Finding the biaxial strain in the (001) plane that gives Na2CO3 (C2/m) a chosen volume per atom

The volume per atom of Na2CO3 (C2/m) is to be brought to 11.80 Å³, within 0.03 Å³, by varying the biaxial strain in the (001) plane. Each run is a PBEsol calculation in the unnamed plane-wave code. Runs are possible only at the following settings: -1.5, 0, +1.5 and +3 %.

First run: 0 %, giving 11.43 Å³.

The result so far is too low. As stretching a crystal usually gives it more volume, the search moves to +1.5 %, which yields 11.61 Å³.

The last two runs give a linear estimate of about +3.1 %. At +3 %, the nearest available setting, the result is 11.81 Å³.

This lies within the tolerance of the target, so no further run is needed. Total: three runs.